Using LDA in CP2K 2026.2, we calculate the effective electron mass of 9 crystals that contain indium one by one until one comes within 0.010 mₑ of 0.374 mₑ.

We start from the minimum direct gap of the candidates, which earlier calculations have already provided.

| candidate | structure | minimum direct gap (eV) |
|---|---|---|
| InB2N3 | P6_3/mcm | 2.25 |
| YSc2InN4 | R-3m | 1.46 |
| AlGa2In2P5 | R3m | 0.82 |
| YAl2Ga2InSb6 | Cm | 0.36 |
| ScTiInSiO7 | P1 | 3.43 |
| Ga3InSe3S | P3m1 | 0.48 |
| ScInO3 | C2/m | 2.98 |
| AlGaInP3 | P3m1 | 1.02 |
| GaIn2P3 | Cm | 0.63 |

Among crystals that contain indium, a larger minimum direct gap has mostly gone together with a larger effective electron mass in earlier results, which helps guide the choice here.

First up is YAl2Ga2InSb6, with an effective electron mass of 0.069 mₑ. To bring the value up, we choose a crystal with a larger minimum direct gap, namely YSc2InN4 (1.46 eV). The result is 0.371 mₑ. This is close enough to the target of 0.374 mₑ, so the search ends with this crystal after two runs.